There are 14 crystals that contain bismuth to choose from, and the target is a band gap of 2.26 eV, within 0.09 eV. Each candidate gets its own G0W0@PBE calculation in VASP 6.6.1. Structural relaxation was done beforehand, with PBEsol.

Already on hand for all candidates is the mean atomic mass, given below.

| candidate | structure | mean atomic mass (u) |
|---|---|---|
| NaBiTeSe | R3m | 109.64 |
| K2LiBiCl6 | P4/mmm | 50.68 |
| B2BiAs | P-4m2 | 76.38 |
| NbFeBi | half-Heusler | 119.24 |
| Cs3Bi | Fm-3m | 151.93 |
| Ge2Bi2Te5 | Cm | 133.47 |
| NaLiBi2O6 | R32 | 54.39 |
| LiBiO3 | R3c | 52.78 |
| NaLiVBiO6 | R3 | 38.58 |
| Ca2BiI | P3m1 | 104.01 |
| YBiH2O4 | Pm | 45.49 |
| BaCdBiF | P4/nmm | 119.43 |
| NaBiTeSe | P3m1 | 109.64 |
| KLiBi2O6 | R32 | 56.00 |

For crystals that contain bismuth, earlier calculations suggest that the band gap is mostly smaller when the mean atomic mass is higher. The choice of candidates follows that trend. To begin, Cs3Bi is calculated. Its band gap is 1.16 eV. To bring the value up, a crystal with a lower mean atomic mass is chosen: NaBiTeSe (R3m), at 109.64 u. It gives 1.74 eV. By a linear estimate from the last two results, the target lies near a mean atomic mass of 71.72 u. The closest remaining candidate is B2BiAs, at 76.38 u, which yields 0.79 eV. The rule of thumb fails for B2BiAs, whose result moves away from the target. Something besides mean atomic mass matters, so more candidates follow. To bring the value up, a crystal with a lower mean atomic mass is chosen: NaLiVBiO6, at 38.58 u. It gives 2.25 eV. That matches the target of 2.26 eV, so this crystal is the one sought.